This search looked for a change in volume per atom of 1.046 %, within 0.200 %, among 10 bismuth-doped crystals. The change in volume per atom was computed candidate by candidate with MACE-MPA-0+D3(BJ) in MACE 0.3.16.

The distance to the site's neighbours of each candidate was known from earlier calculations and is listed below.

| candidate | crystal structure | defect | mean distance to neighbours (Å) |
|---|---|---|---|
| WMo3Se2S6 | P3m1 | Bi-doped, cell of 36 atoms | 2.8333 |
| HfSn3S8 | Cm | Bi-doped, cell of 24 atoms | 2.7269 |
| Li2TiF6 | P4_2/mnm | Bi-doped, cell of 36 atoms | 2.1874 |
| GaInTeSe | P3m1 | Bi-doped, cell of 32 atoms | 2.8702 |
| TiSnSeS3 | P3m1 | Bi-doped, cell of 24 atoms | 2.7489 |
| Ge2SiN4 | I-42d | Bi-doped, cell of 28 atoms | 2.2057 |
| Mo4Se3S5 | P3m1 | Bi-doped, cell of 36 atoms | 2.8306 |
| Ca3SnO | Pm-3m | Bi-doped, cell of 40 atoms | 3.4597 |
| Sb2S3 | C2/m | Bi-doped, cell of 30 atoms | 3.0088 |
| GeS2 | Ibam | Bi-doped, cell of 36 atoms | 2.6668 |

For bismuth-doped crystals, earlier results indicated that the change in volume per atom was mostly smaller when the distance to the site's neighbours was larger. Candidates were picked on that basis.

The first candidate was Bi-doped WMo3Se2S6, with a calculated change in volume per atom of 1.770 %.

Since the value exceeded the target, Bi-doped Sb2S3 was chosen for its larger distance to the site's neighbours of 3.0088 Å. Its result was 0.839 %.

A linear estimate from the last two results placed the target near a distance to the site's neighbours of 2.9698 Å. The closest candidate left was Bi-doped GaInTeSe, at 2.8702 Å, which gave 1.102 %.

This was the crystal sought, and the search for 1.046 % ended after three runs.